This search goes through 12 crystals that contain zinc to find one whose formation energy is -0.553 eV/atom, within 0.090 eV/atom. Candidates are run one at a time with RPBE in SIESTA 5.4.2.

We start from the volume per atom of the candidates, taken from earlier calculations and collected in the table below.

```
candidate     structure  volume per atom (Å³)
ZnBe2Cd3Se5S       P3m1                  24.8
Mg2Zn3Cd2Se7        R3m                  27.3
Mg2Zn3Cd2O7         R3m                  14.0
MgZn4GaOs2         R-3m                  15.1
ZnBe3Se3S           R3m                  18.4
VZn4AlO8           P2/m                  10.8
Mg3ZnO4            C2/m                  10.2
ZnNiPCl           I-4m2                  17.5
Sc4ZnCdO8         F-43m                  13.2
ZnCd3Hg2Se5S       P3m1                  30.0
Mg3ZnO4          P4/mmm                  10.2
MgZnO2               Cm                  12.8
```

To choose the next candidate, the workflow relies on earlier results for crystals that contain zinc: in these, a larger volume per atom mostly comes with a higher formation energy.

The first candidate is MgZnO2, and its formation energy comes out as -1.981 eV/atom.

The target lies above this result, so the search continues with ZnBe2Cd3Se5S, which has a larger volume per atom of 24.8 Å³. It yields -0.549 eV/atom.

This is the crystal the search was looking for.